Determination of the biaxial strain in the (10-10) plane that gives Zr3Hf2C5 (R-3m) a specified in-plane stress

The aim is to determine at which biaxial strain in the (10-10) plane the in-plane stress of Zr3Hf2C5 (R-3m) reaches -2.3 GPa, within 0.5 GPa. This is addressed with calculations at the PET-OMat-S level in UPET 0.3.1. Calculations are available only at -1, -0.5, +0.5 and +1 %.

A first calculation at +1 % yields 4.7 GPa. The value obtained so far is too high. Since more stretching needs more tensile stress, the next setting is +0.5 %, which gives 2.4 GPa.

A straight line through the last two runs reaches the target at about -0.52 %. The nearest available setting lies at -0.5 %, where the result is -2.4 GPa. The result meets the target of -2.3 GPa within the tolerance, so the search stops after three runs.